## Biaxial strain in the (0001) plane as a means of setting the density of Mg4TeSeS2 (P3m1)

The aim is to determine the biaxial strain in the (0001) plane for which Mg4TeSeS2 (P3m1) attains a density of 2.790 g/cm³, within a tolerance of 0.006 g/cm³. The calculations are carried out in MACE 0.3.16 with MACE-MPA-0. Calculations are available only at the following settings: -2, -1, 0, +1 and +2 %.

A first calculation at 0 % returns 2.836 g/cm³. So far the result is too high. It is known that stretching a crystal usually lowers its density. The search therefore moves to +2 %, which yields 2.779 g/cm³. Since the target falls between the values obtained at 0 % and +2 %, an intermediate setting, +1 %, is tried next. The result is 2.807 g/cm³. No available setting meets the tolerance. The target of 2.790 g/cm³ lies between the results for the neighbouring settings +1 % and +2 %, but neither is close enough. The closer of the two is +2 %, with 2.779 g/cm³. Linear interpolation between the two results reaches the target at about +1.6 %.